Tuning the band gap of In3Os (P4_2/mnm) by share of Os replaced by Fe

The share of Os replaced by Fe giving In3Os (P4_2/mnm) a band gap of 0.160 eV (within 0.009 eV) is sought. Each run uses PBEsol in GPAW. Runs are available only at 0, 25, 50 and 100 %.

Start at 0 %. Result: 0.341 eV. Result of the first run is above the target. That run already sat at the limit of the range, so the search can only move one way. 50 % gives 0.195 eV. Still short of the target. Further on at 100 % gives 0.158 eV. This is within the tolerance around the target of 0.160 eV, so the search ends here after three runs. By interpolation, 0.160 eV falls at roughly 97.3 %.